Calculations with PBE+D3(BJ) in CP2K serve to determine the share of Te replaced by Se at which ZnTe (zinc blende) reaches a lattice parameter a of 5.688 Å, within 0.020 Å. Calculations can be carried out only at the following settings: 0, 25, 50 and 100 %.

At 0 %, the first run gives 6.109 Å. With the first run at the end of the available range and its result too high, all remaining candidates lie on one side. 25 % is tried next and gives 6.005 Å. The last step went the right way but not far enough, so the next run is at 50 %, further on. It gives 5.896 Å. Next, a linear estimate through the last two runs gives about 98 %, so the run is made at 100 %, the nearest available. It gives 5.676 Å. This is within the tolerance of the target, and the search ends.